We look for the strain along [110] under uniaxial stress that brings the band gap of YSc2InN4 (I4/mmm) to 0.491 eV (tolerance 0.010 eV), using PBE in Quantum ESPRESSO. Runs are possible only at -4.5, -3, -1.5 and 0 %.

A run at 0 % opens the search with 0.712 eV. The first run sits at an end of the available range, and its value is too high. This leaves settings on one side only. The next run uses -1.5 % and gives 0.653 eV. A straight line through the last two results puts the target at roughly -5.6 %. At -4.5 %, the nearest setting available, the value is 0.494 eV. The result is close enough to the target of 0.491 eV. The search stops here.